Here the thickness of a film with (10-10) faces is varied until the density of states near the Fermi level of ScNbInC (P6_3mc) comes to 0.638 states/eV per atom, allowing 0.010 states/eV per atom either way. Each run is a PBE calculation in the unnamed plane-wave code. Only the following settings can be run: 5.6, 8.4, 11.3 and 14.1 Å.

Starting at 5.6 Å, the calculation gives 0.822 states/eV per atom. At an end of the range, the first value was too high. There is nothing further out to try, so the search steps inward to 11.3 Å, where the value is 0.631 states/eV per atom. That falls within the tolerance around the target, which ends the search.